# A target effective hole mass among crystals that contain lithium

Among 16 crystals that contain lithium, we look for an effective hole mass of 1.583 mₑ with a tolerance of 0.070 mₑ. The effective hole mass of each candidate is calculated with LDA in VASP, one at a time. The table below lists the band gap for each candidate. These values come from earlier calculations.

| candidate | structure | band gap (eV) |
|---|---|---|
| LiAsI4 | C2/m | 1.31 |
| Li2NbSbO6 | R-3 | 2.95 |
| SrLi2GeS4 | I-42m | 1.88 |
| Li2SnBiAsS6 | P3 | 0.36 |
| NaLiZn3Te4 | P-43m | 1.03 |
| LiHfTiBiO6 | R3 | 2.58 |
| Li7TaS6 | R3 | 1.17 |
| Li2GeS3 | Cc | 2.45 |
| KLi2BN2 | I4/mmm | 3.47 |
| Li5AgCl6 | C2/m | 3.55 |
| Li2P2C | I4/mmm | 0.81 |
| BaCaLi2H6 | Fm-3m | 1.64 |
| Li5AlTeN2 | P4/mmm | 0.50 |
| LiYS2O8 | Amm2 | 4.94 |
| NaLiZn3Te4 | F-43m | 1.17 |
| LiTaO2 | P6_3/mmc | 1.91 |

The choice is guided by earlier results for crystals that contain lithium. In these, the crystals with a larger band gap mostly also have a larger effective hole mass.

Candidate 1 is SrLi2GeS4, with a calculated effective hole mass of 0.722 mₑ. This is too low, so the next candidate should have a larger band gap. We take KLi2BN2, whose band gap is 3.47 eV. It gives 1.208 mₑ. Linear estimate from the last two results: band gap about 4.70 eV. The nearest remaining candidate, LiYS2O8 at 4.94 eV, gives 2.485 mₑ. Linear estimate: a band gap of about 3.90 eV. Nearest candidate left: Li5AgCl6, with 3.55 eV. Result: 1.596 mₑ. The value is within the tolerance. This crystal is therefore the one sought, and the search ends after four runs.